Matching a wanted elastic constant C11 within crystals that contain boron

We search 14 crystals that contain boron for an elastic constant C11 of 379.9 GPa, within 30.0 GPa. Each candidate is calculated in turn with LDA in CP2K 2026.2. The formation energy of each candidate is known from earlier calculations. The values are listed below.

| candidate | formation energy (eV/atom) |
|---|---|
| GaBP2 (R3m) | -0.1838 |
| BN (P-6m2) | -1.5736 |
| BAs (P-6m2) | 0.4398 |
| AlB3P2N2 (P-6m2) | -0.2067 |
| BN (rock salt) | 0.0778 |
| BN (zinc blende) | -1.6440 |
| BN (P6_3/mmc) | -1.5721 |
| B3PN2 (I-4m2) | -0.7988 |
| BP (P-6m2) | 0.0098 |
| B2TeC (P3m1) | 0.8546 |
| BN (R3m) | -1.5736 |
| GaBP2 (P-4m2) | -0.2286 |
| In2BSb3 (I-4m2) | 0.2740 |
| InBN2 (P-4m2) | -0.3168 |

Earlier work on crystals that contain boron shows a trend. A higher formation energy mostly comes with a lower elastic constant C11. The next candidate is chosen with this in mind.

1. We start with BN (P6_3/mmc). The calculated elastic constant C11 is 904.1 GPa.
2. This is too high. So a crystal with a higher formation energy is next: BP, with a formation energy of 0.0098 eV/atom. It gives 422.1 GPa.
3. A linear estimate from the last two results points to a formation energy near 0.1483 eV/atom. The closest remaining candidate is BN (rock salt) (0.0778 eV/atom). Its result is 606.1 GPa.
4. BN (rock salt) does not follow the rule of thumb. Its result is further from the target. Other factors besides the formation energy must matter. We go on. Since the result is too high, BAs comes next. Its formation energy of 0.4398 eV/atom is higher. The calculation gives 356.0 GPa.

The crystal matches the target within the tolerance. The search ends.